Using PBEsol in VASP, we search for the share of Ta replaced by Nb that gives TaB (rock salt) a density of 11.90 g/cm³, within 0.30 g/cm³. Calculations were possible only at 0, 25, 50, 75 and 100 %.

We start at 75 %, which gives 8.74 g/cm³. That is too low, and one run does not tell us which way to go, so a second run follows at 100 %. It gives 7.19 g/cm³.

A straight line through the last two runs reaches the target at about 24 %. The nearest available setting is 25 %, which gives 11.85 g/cm³. Since the result now agrees with the target within the tolerance, no further runs are needed.